Matching a wanted volume per atom within crystals of space group R3m

Which of 13 crystals of space group R3m has a volume per atom of 26.82 Å³, within 0.90 Å³? The volume per atom is calculated for one candidate at a time with PBE in VASP 6.6.1. The mean atomic mass of each candidate is already known and is listed below.

```
candidate  mean atomic mass (u)
TaSi2                        79
SiP7                         31
GaAlN2                       31
BeTe4                       104
SbSeBr3                      88
Ta2SiO3                      73
Li4Si                        11
SiB2                         17
InAlSb2                      96
SnPb3S4                     109
GeSe5                        78
ScInTeSe                     92
MgO                          20
```

Earlier results for crystals of space group R3m show that those with a higher mean atomic mass mostly have a larger volume per atom. The next candidate is chosen with this in mind.

The first calculation is for Li4Si. Its volume per atom comes out as 16.00 Å³.

The last result falls short of the target, so SiP7 is calculated next, with a higher mean atomic mass of 31 u. It gives 16.23 Å³.

To bring the value up, the next candidate should have a higher mean atomic mass. The choice is Ta2SiO3, at 73 u, which gives 13.48 Å³.

With Ta2SiO3, the result moved away from the target instead of toward it. The mean atomic mass is a useful guide but not a complete one, and the search continues. Because the value is too low, the search turns to SnPb3S4, which has a higher mean atomic mass (109 u). The calculation gives 27.00 Å³.

The search is complete after four runs, because this crystal matches the target within the tolerance.